Finding the biaxial strain in the (11-20) plane that gives WMoN2 (P-3m1) a target mean nearest-neighbour distance

For WMoN2 (P-3m1), the biaxial strain in the (11-20) plane giving a mean nearest-neighbour distance of 2.174 Å within 0.002 Å is sought through PBEsol calculations in Quantum ESPRESSO. We considered exclusively the values -2, -1, 0, +1 and +2 %.

Initially, at -1 %, the value is 2.152 Å. At this stage the result is too low. It is known that stretching a crystal usually moves its atoms apart. The search therefore moves to +1 %, which yields 2.174 Å. Agreement with the target of 2.174 Å is within the tolerance, which concludes the search after two runs.